Our task is to find, among 9 crystals that contain germanium, a crystal whose band gap is 0.8 eV, within 0.2 eV. We use LDA in VASP and calculate one candidate after another. Before these calculations, the crystal structures had been relaxed with a different method, HSE06.

We already have the mean atomic mass for all candidates, as listed here:

| candidate | structure | mean atomic mass (u) |
|---|---|---|
| Si3Ge4SnC8 | Fmm2 | 36.8 |
| SiGe2SnC4 | I2_12_12_1 | 42.5 |
| HfGeO4 | I4_1/a | 52.5 |
| CdGeP2 | I-42d | 61.7 |
| Ca2Ge3O8 | C2/m | 32.8 |
| SiGeO4 | F-43m | 27.5 |
| CdCu2GeSe4 | I-4 | 78.5 |
| Cd4SiGeO8 | P2/m | 48.5 |
| ZnCu2GeSe4 | I-4 | 72.6 |

For crystals that contain germanium, a higher mean atomic mass mostly goes with a smaller band gap, as earlier results show. That helps us decide which candidate to try.

For Ca2Ge3O8, the first one we try, the band gap is 3.2 eV. Since the result is too high, the next candidate should have a higher mean atomic mass. We take CdGeP2 (61.7 u) and get 0.7 eV. This is the one we were after, with the target of 0.8 eV met, and the search ends after two runs.